At which thickness of a film with (110) faces does the work function of TiRu (CsCl type) come to 4.67 eV, within 0.01 eV? Calculations with PBE in CP2K answer this. Runs are possible at 6.5, 8.7, 10.9 and 13.1 Å only.

A first run at 8.7 Å returns 4.64 eV. Too low so far. Since one run cannot show the direction, the search tries 13.1 Å next, which gives 4.55 eV. The last step went the wrong way, so the next run lies on the other side, at 6.5 Å. It gives 4.67 eV. This result is close enough to 4.67 eV, and the search ends after three runs.